Matching a required maximum zone-centre phonon frequency without LO shift among crystals of space group P-43m that contain selenium

Task: find which of 16 crystals of space group P-43m that contain selenium has a maximum zone-centre phonon frequency without LO shift of 163.7 cm⁻¹, within 5.0 cm⁻¹. Maximum zone-centre phonon frequency without LO shift is calculated one candidate at a time with PET-OMat-S in UPET. The candidates, with their known mean atomic mass:

```
candidate,mean atomic mass (u)
ZnCd3Se4,90
Na2Cd3Se4,78
Zn4Se3S,66
RbK3Na4Se4,51
Na3SrYSe4,62
TaCu3Se4,86
Mg4Se3S,46
CdNiAg3Se4,90
Mg3ZnSe4,57
Na3CaYSe4,57
Mg4TeSe3,58
Cd4TeSe3,102
Zn4TeSe3,78
Na3YZnSe4,60
Hg4Se3S,134
Mg3Ag2Se4,67
```

The choice is guided by earlier results for crystals of space group P-43m that contain selenium: where the mean atomic mass is higher, the maximum zone-centre phonon frequency without LO shift is mostly lower. The search starts with Mg4Se3S: maximum zone-centre phonon frequency without LO shift is 311.2 cm⁻¹. The result is above target. Next is Cd4TeSe3, with a higher mean atomic mass of 102 u, giving 162.7 cm⁻¹. With this result inside the tolerance, this crystal is the answer. The search ends.